# Screening crystals of the Cu3Au type for a prescribed lattice parameter a

A crystal with a lattice parameter a of 3.52 Å, within 0.04 Å, is sought among 11 crystals of the Cu3Au type. One candidate at a time is calculated with CHGNet 0.3.0 in the chgnet package. The table gives the known mean atomic mass for every candidate.

```
candidate  mean atomic mass (u)
MgZr3                        74
Ag3Au                       130
ScGa3                        64
CuAu3                       164
Ni3Pd                        71
Cd3Pd                       111
ZnAg3                        97
TiCo3                        56
Ni3Cu                        60
LaIn3                       121
LaPd3                       115
```

Earlier results for crystals of the Cu3Au type show that those with a higher mean atomic mass mostly have a larger lattice parameter a. This guides the choice among the candidates. The first calculation, for Ni3Pd, gives 3.63 Å. This result is too high, so the next candidate should have a lower mean atomic mass. It is Ni3Cu, with a mean atomic mass of 60 u, and gives 3.53 Å. The crystal therefore meets the target. No further candidates were examined.